Screening crystals of two elements for density

Which of 13 crystals of two elements has a density of 12.841 g/cm³, within 0.400 g/cm³? The density is calculated with SevenNet-0 in SevenNet, one candidate at a time. The candidates and their known mean atomic masses are:

| candidate | structure | mean atomic mass (u) |
|---|---|---|
| Pt3Ge2 | Cmcm | 146 |
| Si3Sn | Pmma | 51 |
| Fe3Pd | Cu3Au type | 68 |
| NiMo2 | fluorite | 84 |
| ZnO | zinc blende | 41 |
| FePd | WC type | 81 |
| WB2 | P6_3/mmc | 68 |
| AuBi2 | fluorite | 205 |
| HfRh3 | Cu3Au type | 122 |
| BaCa | CsCl type | 89 |
| Ta6Mo | C2/m | 169 |
| Nb2Al | P6_3/mmc | 71 |
| Al2Ni | CdI2 type | 38 |

Earlier data on crystals of two elements show that the density is mostly higher where the mean atomic mass is higher. This holds for crystals of two elements and directs the search.

The first candidate is Fe3Pd, with a density of 8.747 g/cm³. The target lies above this value, so HfRh3, at a higher mean atomic mass of 122 u, is calculated next: 13.075 g/cm³. This crystal satisfies the target, and no further candidates are needed.